How to pick, from crystals of space group P-31m, a crystal with a given formation energy

Our question is which of 9 crystals of space group P-31m has a formation energy of −0.25 eV/atom, allowing a tolerance of 0.06 eV/atom. We calculate the formation energy with PBEsol in CP2K, one candidate after another.

We can draw on earlier calculations here, since they give the mean nearest-neighbour distance of every candidate. The table that follows summarizes them.

<table>
<tr><th>candidate</th><th>mean nearest-neighbour distance (Å)</th></tr>
<tr><td>SnSb2O6</td><td>2.11</td></tr>
<tr><td>CdSb2O6</td><td>2.08</td></tr>
<tr><td>SrSb2O6</td><td>2.11</td></tr>
<tr><td>W2C</td><td>2.09</td></tr>
<tr><td>Zr10Pb7</td><td>2.95</td></tr>
<tr><td>SrTa2O6</td><td>2.04</td></tr>
<tr><td>Zr10Sn7</td><td>2.91</td></tr>
<tr><td>ScInCu2O4</td><td>1.92</td></tr>
<tr><td>Zr10Ge7</td><td>2.74</td></tr>
</table>

We can let earlier results guide the search. Among crystals of space group P-31m, those with a larger mean nearest-neighbour distance have mostly also shown a higher formation energy. We begin with Zr10Sn7, whose formation energy comes out as −0.56 eV/atom. The result is too low. Following our rule, we turn to Zr10Pb7, which has a larger mean nearest-neighbour distance of 2.95 Å, and obtain −0.25 eV/atom. That is close enough to −0.25 eV/atom, which makes this crystal the one we wanted. We needed two runs to find it.